Which of 11 crystals that contain bismuth has a shear modulus of 3.63 GPa, within 0.70 GPa? We calculate the shear modulus for one candidate at a time, using SevenNet-0 in SevenNet. Before we begin, it helps to see what is known. Earlier calculations give the following formation energies for the candidates.

| candidate | formation energy (eV/atom) |
|---|---|
| TlBiF4 (P-42_1m) | -2.200 |
| Ca8BiSb3O2 (Amm2) | -1.617 |
| LaGa2BiO6 (P4/mmm) | -1.991 |
| Al2In2BiAs3 (R3m) | -0.231 |
| AlB2BiO6 (C2) | -2.352 |
| MgHgBi (half-Heusler) | -0.061 |
| SrCaCr2Bi4 (P4mm) | -0.214 |
| La4BiSb (I4mm) | -0.834 |
| Mg3Bi2 (Pn-3m) | -0.107 |
| KNaBi2O6 (R3) | -1.208 |
| GaBiO4 (P3_121) | -1.049 |

In earlier results for crystals that contain bismuth, crystals with a higher formation energy mostly show a lower shear modulus. The choice of candidate follows this trend.

Our first calculation is for LaGa2BiO6. The shear modulus is 80.91 GPa. We are above the target, so the next crystal should have a higher formation energy. MgHgBi fits, with -0.061 eV/atom, and gives 3.27 GPa. The calculation for MgHgBi gives 3.27 GPa, which is close enough. This is the answer.